### Targeting a prescribed density of Si2Ge2PbC (P3m1) via the biaxial strain in the (0001) plane

For Si2Ge2PbC (P3m1), the biaxial strain in the (0001) plane required for a density of 6.06 g/cm³ within 0.02 g/cm³ is located by successive r2SCAN+rVV10 runs in the unnamed code. Calculations are available only at the following settings: -1.6, -0.8, 0, +0.8 and +1.6 %.

At +0.8 %, the initial calculation yields 6.14 g/cm³. The current value is too high. Since stretching a crystal usually lowers its density, the next run uses +1.6 % and gives 6.05 g/cm³. This meets the target of 6.06 g/cm³ within tolerance, and the search stops. Interpolation between runs gives exactly 6.06 g/cm³ at about +1.511 %.